Target: a minimum direct gap of 1.12 eV ± 0.20 eV, sought among 16 crystals of three elements. Each candidate is a separate PBEsol calculation in GPAW. Known values of mean atomic mass for all candidates:

| candidate | mean atomic mass (u) |
|---|---|
| SnSeO4 (C2/c) | 44 |
| Hf2CO6 (C222) | 52 |
| NaLi2As (Heusler) | 28 |
| Si4GeSn (Imm2) | 51 |
| Y3ScO6 (R3) | 41 |
| SrPbF4 (P4/mmm) | 62 |
| Si2PbC3 (P6_3mc) | 50 |
| Sr3SbAs (Pm-3m) | 92 |
| GaInN2 (C2/m) | 53 |
| Ca3SbAs (Pm-3m) | 63 |
| CsPd2O3 (R-3m) | 66 |
| Ge2SnTe3 (Cm) | 108 |
| Ca2Ta2O7 (Fd-3m) | 50 |
| SrZrO3 (P4mm) | 45 |
| MgHfO3 (Pnma) | 50 |
| TiSn3O8 (C2/m) | 44 |

The choice was guided by earlier results for crystals of three elements: where the mean atomic mass is higher, the minimum direct gap is mostly smaller.

TiSn3O8 is calculated first and gives 2.11 eV. The value is above the target, so GaInN2 is chosen for its higher mean atomic mass of 53 u. Its result is 0.54 eV. Too low. Moving to a lower mean atomic mass, the search takes SrZrO3, at 45 u, which returns 3.63 eV. Taking the last two results as points on a straight line places the target at a mean atomic mass near 51 u. With 51 u, Si4GeSn is the nearest remaining candidate. It gives 0.23 eV. With the result too low, the next choice is Si2PbC3, which has a lower mean atomic mass (50 u). The calculation gives 1.14 eV. The search ends with this crystal, whose result is within the tolerance.